## Effective electron mass as a selection criterion for crystals that contain molybdenum

The 13 crystals that contain molybdenum considered here are calculated one at a time with r2SCAN in VASP 6.6.1, until one gives an effective electron mass of 3.862 mₑ within 0.100 mₑ. Earlier calculations give the minimum direct gap of every candidate, as set out in the following table.

| candidate | structure | minimum direct gap (eV) |
|---|---|---|
| CsInMoS4 | F-43m | 1.35 |
| SrMoSe4 | I4_1/a | 0.61 |
| Li3InMo2As2O14 | P-1 | 3.32 |
| CrMoO6 | Amm2 | 2.15 |
| CsLiMoS4 | F-43m | 1.98 |
| BeMoO4 | F-43m | 4.62 |
| CaMoPb2O6 | Fm-3m | 2.12 |
| NbVMoO8 | Cm | 1.90 |
| CsAgMoS4 | F-43m | 2.08 |
| CaTiMoO6 | P312 | 3.15 |
| Ca2ZnMoO6 | I4/m | 2.53 |
| CaMgMo2N6 | Cm | 0.49 |
| SrMoS4 | I4_1/a | 1.09 |

The choice is guided by earlier results for crystals that contain molybdenum, in which a larger minimum direct gap is mostly accompanied by a larger effective electron mass. The first candidate is CsLiMoS4, with an effective electron mass of 3.133 mₑ. With the result below the target, Ca2ZnMoO6 follows, having a minimum direct gap of 2.53 eV, which is larger. Its result is 2.077 mₑ. Contrary to the rule of thumb, Ca2ZnMoO6 lies further from the target, which shows that the minimum direct gap is not all that counts. With the result below the target, BeMoO4 follows, having a minimum direct gap of 4.62 eV, which is larger. Its result is 3.824 mₑ. This crystal meets the target within the tolerance and is the one sought, found after three runs.